The aim of this series is to determine at which thickness of a film with (10-11) faces the mean nearest-neighbour distance of Rh (hcp) reaches 2.6588 Å, within 0.0007 Å. Calculations with PET-OMat-S in UPET are used to answer this. The runs are restricted to 6.2, 8.2, 10.3 and 12.3 Å, and no other settings are available.

The initial run was made at 6.2 Å and produced 2.6556 Å.

The starting setting was the most extreme one available. Its value fell short of the target. Settings on the far side do not exist, so the search moved the other way. With 8.2 Å, the value is 2.6586 Å. The result is within the tolerance, so no further runs are required.